The task here is to find the biaxial strain in the (110) plane at which the band gap of LiGeBO4 (I-4) comes to 7.064 eV, within 0.004 eV. We answer it by calculation with mBJ in VASP. The geometry of each crystal comes from an earlier relaxation with PBEsol, which is a different method from the one used here. Only a discrete set of settings can be examined here, namely -0.5, 0, +0.5 and +1 %.

At 0 %, the starting point, the result is 7.125 eV. That lies above the target, but from one point we cannot yet tell the direction. A second run at −0.5 % gives 7.146 eV.

Turning round after a step in the wrong direction, we try +1 % and find 7.062 eV. This is close enough to the target, and no further run is needed.